# A search among crystals of four elements for a prescribed maximum zone-centre phonon frequency without LO shift

Objective: one of 8 crystals of four elements with a maximum zone-centre phonon frequency without LO shift of 292 cm⁻¹, to within 20 cm⁻¹. Method: SevenNet-0+D3(BJ) in SevenNet, one candidate per run.

The mean nearest-neighbour distance of the candidates, known from previous calculations, is listed below.

```
candidate     structure  mean nearest-neighbour distance (Å)
Ba2LaNbO6          C2/m                               2.1994
Ba2TiPbO6        P4/mmm                               2.1976
Cd5PbSe3S3           Cm                               2.5897
GaInBi2O6         P-6m2                               2.1069
K2GePbO4             C2                               2.0834
LuYAl2O6          I-42m                               1.9582
La2ScTaO7          Cmmm                               2.1394
Cs2Cu2Br3Cl3         Cm                               2.6792
```

Earlier results for crystals of four elements show that a larger mean nearest-neighbour distance mostly accompanies a lower maximum zone-centre phonon frequency without LO shift. This trend guides the choice of candidates.

Starting with La2ScTaO7, the maximum zone-centre phonon frequency without LO shift is 735 cm⁻¹. This is above the target, so the next candidate has a larger mean nearest-neighbour distance: Cd5PbSe3S3, with a mean nearest-neighbour distance of 2.5897 Å. It gives 265 cm⁻¹. The result is too low. Next is a crystal with a smaller mean nearest-neighbour distance: Ba2LaNbO6, with 2.1994 Å. It gives 735 cm⁻¹. The search concludes with a negative result. From the values obtained and the guiding rule, the mean nearest-neighbour distance of the sought crystal is bounded by 2.1994 Å and 2.5897 Å. No untried candidate falls between these bounds. The closest result, 265 cm⁻¹, was obtained for Cd5PbSe3S3, after three runs in total.